**Setting the mean nearest-neighbour distance of MgGeO3 (R32) by biaxial strain in the (0001) plane**

This search uses PBEsol in VASP 6.6.1 to find out at which biaxial strain in the (0001) plane the mean nearest-neighbour distance of MgGeO3 (R32) comes to 1.952 Å, within 0.002 Å. For this, the options are -2.4, -1.2, 0, +1.2 and +2.4 %, with nothing outside that list.

At 0 %, the first result is 1.933 Å. The current value is too low. It is known that stretching a crystal usually moves its atoms apart, so +2.4 % is the sensible next setting. It gives 1.953 Å. This result is within tolerance, and the search is done. An interpolation between the runs puts the exact value of 1.952 Å at about +2.28 %.